### Tuning the volume per atom of AlBP2 (P3m1) by strain along [1-100] under uniaxial stress

For AlBP2 (P3m1), the strain along [1-100] under uniaxial stress is sought at which the volume per atom equals 15.949 Å³ to within 0.030 Å³. The runs use PBE in VASP. Calculations can be done at -3, -1.5, 0, +1.5 and +3 % and at no other setting.

The first run, at 0 %, gives 16.125 Å³.

It is known that stretching a crystal usually gives it more volume. With the current value too high, the search continues at -1.5 %, which yields 15.963 Å³. This agrees with 15.949 Å³ to within the tolerance, and the search is complete.